At which strain along [100] under uniaxial stress does the volume per atom of Cd2SeS (P-4m2) come to 26.52 Å³, within 0.02 Å³? Calculations with Stillinger-Weber, run in LAMMPS, are used to settle this. The available settings are -1, 0, +1 and +2 %, and runs at any other setting are not possible.

The initial run is made at 0 % and returns 26.23 Å³. The value obtained so far is too low. Because stretching a crystal usually gives it more volume, the search moves to +1 %, which gives 26.37 Å³. A linear estimate based on the last two runs gives about +2.1 %, and the run at the nearest available setting, +2 %, results in 26.51 Å³. This meets the target within the allowed tolerance, and the search ends with three runs in total.